The objective was a density of states near the Fermi level of 0.58 states/eV per atom (tolerance 0.01 states/eV per atom) for WP2 (C2/m), adjusted through the thickness of a film with (100) faces. Runs were done in Quantum ESPRESSO with PBE. The calculations could be set up at 3.7, 7.4, 11.2 and 14.9 Å and at no other settings.

The first run, at 14.9 Å, gave 0.44 states/eV per atom. Since the first run was already at the limit of the range and gave too low a value, the remaining settings all lay in one direction. 11.2 Å was selected next. Result: 0.46 states/eV per atom.

The change was in the right direction but too small. A run further on, at 3.7 Å, gave 0.58 states/eV per atom. The result met the target of 0.58 states/eV per atom within the tolerance, so no further runs were made.